The pressure that brings the Young's modulus of Mg2Si (antifluorite) to 128.4 GPa ± 1.0 GPa is sought, using PBEsol in Quantum ESPRESSO. The answer must come from runs at 0, 1.5, 3 and 4.5 GPa, since these are the only settings that can be computed.

Run 1 is at 0 GPa: 109.6 GPa.

The opening run at the end of the available range fell short of the target. With one side excluded, 3 GPa is tried next. It gives 122.8 GPa.

The last two runs, joined by a straight line, meet the target at roughly 4.3 GPa. The next run is at 4.5 GPa: 128.6 GPa.

At 4.5 GPa, with 128.6 GPa, the target of 128.4 GPa is met. The search took three runs.